Which of 16 crystals that contain zinc had a density of 5.41 g/cm³, within 0.20 g/cm³? To find out, we calculated the density of one candidate at a time, using MACE-MPA-0 in MACE. To guide the search, we used the mean atomic mass, which was already known for all candidates. The table below gives it.

```
candidate           mean atomic mass (u)
ZnAu2O4 (I4_1/amd)                 74.76
Ti3ZnCdO8 (R3m)                    34.57
Zn3CdTe2SeS (Pmm2)                 84.35
Ti2ZnPt (P4mm)                     89.05
ZnSnP2 (I-42d)                     61.51
Li2ZnGeO4 (C2/m)                   26.99
MgZn2Hg2S5 (Imm2)                  71.65
ZnSnO3 (R3c)                       46.42
Mg2Zn3O5 (I-4m2)                   32.47
ZnHg2Te2S (P3m1)                  125.64
Zn2Cd3Te5 (Imm2)                  110.60
MgZn3Cd2O6 (Cm)                    45.10
Zn2AlPN4 (I-4)                     30.59
ZnHgS2 (P-4m2)                     82.52
Zn3AlInPt3 (Amm2)                 115.40
ZrZnTl2S4 (C2/m)                   86.70
```

Among crystals that contain zinc, a higher mean atomic mass had mostly gone together with a higher density in earlier results. This pattern helped us decide which candidate to try. We started with Zn3AlInPt3. Its density was 12.24 g/cm³. Too high. We moved to a crystal with a lower mean atomic mass and chose Li2ZnGeO4, at 26.99 u. Its result was 4.80 g/cm³. The last two results defined a straight line, which met the target at a mean atomic mass of about 34.24 u. We chose Ti3ZnCdO8 (34.57 u) as the closest match and obtained 4.59 g/cm³. Against the rule of thumb, Ti3ZnCdO8 took us further from the target. This showed that the mean atomic mass alone did not decide the result, and the search went on. Since the value was too low, the next candidate needed a higher mean atomic mass. We took ZnSnO3 (46.42 u), which gave 6.58 g/cm³. From a linear estimate through the last two points, the target lay near a mean atomic mass of 39.45 u. The nearest candidate left was MgZn3Cd2O6, with 45.10 u. Its result was 5.45 g/cm³. Its result fell within the tolerance of the target, and we ended the search after five runs.